Out of 8 crystals of space group P6_3mc, one with a minimum direct gap of 0.7 eV is sought, within 0.1 eV. Each candidate is calculated in turn with PBE+D3 in SIESTA 5.4.2.

For each candidate, the formation energy is already known from previous calculations. The table lists these values.

| candidate | formation energy (eV/atom) |
|---|---|
| GaS | −0.76 |
| GaSe | −0.63 |
| Zn2HgS3 | −0.78 |
| GaTe | −0.37 |
| ZnS | −0.88 |
| CdI2 | −0.95 |
| Mg2HgS3 | −1.23 |
| Cd2HgS3 | −0.71 |

In crystals of space group P6_3mc, as earlier results show, the minimum direct gap mostly falls as the formation energy rises: a higher formation energy goes with a smaller minimum direct gap. This guides the search.

For a start, Zn2HgS3 is taken. Its minimum direct gap is 0.9 eV.

The value lies above the target, so the next candidate needs a higher formation energy. Cd2HgS3, with −0.71 eV/atom, gives 0.7 eV.

This crystal is the one that was looked for, and the search ends after two runs.